The target was a density of 7.53 g/cm³ for Ti4W3MoSi8 (Pm), with a tolerance of 0.01 g/cm³, and the setting to find was the biaxial strain in the (010) plane. All runs used SevenNet-l3i5 in SevenNet. I was limited to runs at -0.8, 0, +0.8 and +1.6 %, so no intermediate settings were tried.

I started at -0.8 %, which gave 7.65 g/cm³. Since stretching a crystal usually lowers its density and the current value was too high, the next run went to +0.8 %. That run gave 7.57 g/cm³. From a linear estimate based on the last two runs, the target lay at about +1.60 %. I used +1.6 %, the nearest setting available, and got 7.53 g/cm³. That was within the tolerance of the target, so the search stopped there.